### Tuning the band gap of ZrTi3O8 (C222) by share of Ti replaced by Hf

I want the share of Ti replaced by Hf at which the band gap of ZrTi3O8 (C222) reaches 4.162 eV, within 0.100 eV. I calculate it with PBEsol in GPAW 26.7.0. Before computing the values, I relaxed the structures with PBE. I have no settings other than 0, 33.3, 66.7 and 100 % to work with.

The first run, at 0 %, gives 2.223 eV. Since the first run sat at an extreme setting and gave too low a value, only one direction is left to search. The next run used 33.3 %. It gave 2.754 eV. Right way, too small a step. I try 66.7 %, which gives 2.929 eV. Still short of the target. I move further, to 100 %: 4.146 eV. That meets the target of 4.162 eV, and I end the search.